## Searching crystals of space group P4_32_12 for a chosen density

A density of 5.912 g/cm³, within 0.200 g/cm³, is wanted from one of 11 crystals of space group P4_32_12. Calculations with PET-OMAD-S in UPET test the candidates one after another.

The candidates and their known mean atomic mass are as follows.

| candidate | mean atomic mass (u) |
|---|---|
| Cu2S | 53.1 |
| SO2 | 21.4 |
| SeO2 | 37.0 |
| Ba3Pb2 | 165.3 |
| Ba3Si2 | 93.6 |
| Ba3Sn2 | 129.9 |
| Ge | 72.6 |
| SiO2 | 20.0 |
| Ba3Ge2 | 111.5 |
| CO2 | 14.7 |
| TeO2 | 53.2 |

Among crystals of space group P4_32_12, those with a higher mean atomic mass mostly have a higher density, according to earlier results. The search follows this. We start with SeO2, which gives 4.325 g/cm³. Since the value is too low, the next candidate has a higher mean atomic mass. That is Ge, with 72.6 u. Its result is 5.959 g/cm³. This crystal fits. No further candidate is needed.